Tuning the minimum direct gap of C (diamond) by strain along [001] under uniaxial stress

We search for the strain along [001] under uniaxial stress that brings the minimum direct gap of C (diamond) to 5.51 eV, with a tolerance of 0.04 eV. Each run uses PBE in FLEUR. Only the settings 0, +1.5, +3 and +4.5 % are available for runs.

Starting at 0 % gives 5.59 eV. The first result, taken at an end of the range, was too high. This leaves only one direction open. Running with +1.5 % gives 5.40 eV. The settings 0 % and +1.5 % are neighbours, and the target of 5.51 eV lies between their results. Neither result is within the tolerance. The closest is 0 %, with 5.59 eV. A straight line between the two results reaches the target at about +0.6 %.